The aim is to find which of 9 crystals of space group P2/m that contain germanium has a volume per atom of 16.274 Å³, within 0.400 Å³. The volume per atom is calculated for one candidate at a time with PBEsol in GPAW. Each candidate is listed below with its known mean atomic mass.

| candidate | mean atomic mass (u) |
|---|---|
| Zr3GeO8 | 39.52 |
| Cd3Ni4Ge3 | 78.99 |
| ZrSiGe2O8 | 32.71 |
| Ge6SeS5 | 56.25 |
| Hf3GeO8 | 61.34 |
| Ti3GeO8 | 28.69 |
| SiGeSn2O8 | 38.84 |
| Cu3AuGe4 | 84.77 |
| Ge2Sn4Te3Se3 | 103.32 |

Among crystals of space group P2/m that contain germanium, a higher mean atomic mass has mostly gone together with a larger volume per atom in earlier results, and the choice was made accordingly.

For the first candidate, Cd3Ni4Ge3, the result is 15.241 Å³. The result is too low, so a crystal with a higher mean atomic mass is chosen next: Cu3AuGe4, with 84.77 u. It gives 16.232 Å³. The search ends here, as this crystal fits the target. In total, two runs were made.